# Setting the density of Mg5ZnO6 (C2/m) by biaxial strain in the (001) plane

For Mg5ZnO6 (C2/m), the biaxial strain in the (001) plane is sought that brings the density to 4.18 g/cm³, within 0.01 g/cm³, using PET-MAD-S 1.6 calculations in UPET. No setting other than -3, -2, -1 and 0 % can be run.

The search starts at -1 %, which gives 4.26 g/cm³. The current value is too high, and stretching a crystal usually lowers its density. This points to 0 % as the next setting. It gives 4.19 g/cm³. This meets the target: at 0 %, the value is 4.19 g/cm³, after two runs.